Which of 13 crystals that contain nickel has a maximum atomic spin moment of 0.683 μB, within 0.100 μB? To find out, we run PBE calculations in VASP, one candidate per run.

From earlier calculations we already know the volume per atom of each candidate:

```
candidate           volume per atom (Å³)
Fe2CoNi (Pmmm)                      11.3
Ta3Ni2Ir (Pmma)                     15.0
ZnNi2Pt3 (C2/m)                     13.8
Co3Ni3Ru2 (P4mm)                    11.7
Ni2Cu3 (Immm)                       11.5
Co2NiIr (P3m1)                      12.1
Y2Ni2Pd (P4/mbm)                    18.6
K5NiAs2 (P6_3/mmc)                  34.0
FeNi3O4 (Pm-3m)                      9.6
La2Al7Ni (I4_1md)                   20.3
LaNiPdGe2 (P4/nmm)                  18.7
Co2Ni4W6B (Fd-3m)                   12.6
Mn2Ni4HgGe (R-3m)                   13.1
```

We can lean on earlier results here. For crystals that contain nickel, a larger volume per atom mostly comes with a smaller maximum atomic spin moment.

Starting with Co3Ni3Ru2, we get a maximum atomic spin moment of 1.459 μB.

That is too high, so a crystal with a larger volume per atom comes next: ZnNi2Pt3, with a volume per atom of 13.8 Å³. It gives 0.624 μB.

So the search is over, since this crystal is the one being looked for.